Among 13 crystals that contain tungsten, the workflow searches for one with a maximum zone-centre phonon frequency without LO shift of 2366.4 cm⁻¹ within 20.0 cm⁻¹. The maximum zone-centre phonon frequency without LO shift is obtained from PET-OMAD-S calculations in UPET 0.3.1, one candidate at a time. Before the search begins, the volume per atom of each candidate is taken from earlier calculations and listed in the table that follows.

| candidate | structure | volume per atom (Å³) |
|---|---|---|
| Ta2NbWGe8 | Pmmm | 15.66 |
| W3H8 | Cmmm | 8.13 |
| WSiSn | Cm | 16.30 |
| HfW3Si4 | Pmm2 | 15.31 |
| CuW | P4/mmm | 13.62 |
| NbIrW2O8 | Cmmm | 11.16 |
| WN | wurtzite | 11.49 |
| WMoSe6 | Cmmm | 31.39 |
| TaNb2WC2 | P3m1 | 13.35 |
| NbWAsP3 | Cm | 15.56 |
| WC | P6_3mc | 12.57 |
| W3As4 | I4/mmm | 15.71 |
| Ta2WMo2 | Fmmm | 16.27 |

Previous results for crystals that contain tungsten point to a common trend, in which candidates with a larger volume per atom mostly have a lower maximum zone-centre phonon frequency without LO shift. This trend is used to pick the next candidate.

For the first candidate, TaNb2WC2, the calculation gives 662.3 cm⁻¹.

Because the value is too low, the search turns to W3H8, which has a smaller volume per atom (8.13 Å³). The calculation gives 2372.9 cm⁻¹.

With this result inside the tolerance, the crystal is identified, and the workflow stops after two runs.